The question is at which pressure the mean nearest-neighbour distance of Au8S (F-43m) reaches 2.5782 Å, within 0.0020 Å. I answer it with PBEsol calculations in Quantum ESPRESSO. My calculations are restricted to the settings 0, 2, 4 and 6 GPa, so I cannot evaluate any value in between.

I begin with a run at 0 GPa and obtain 2.5875 Å.
The result so far is too high. Since pressure usually brings the atoms closer together, I move to 2 GPa, which gives 2.5784 Å.
With 2.5784 Å at 2 GPa, the target of 2.5782 Å is met. I needed two runs.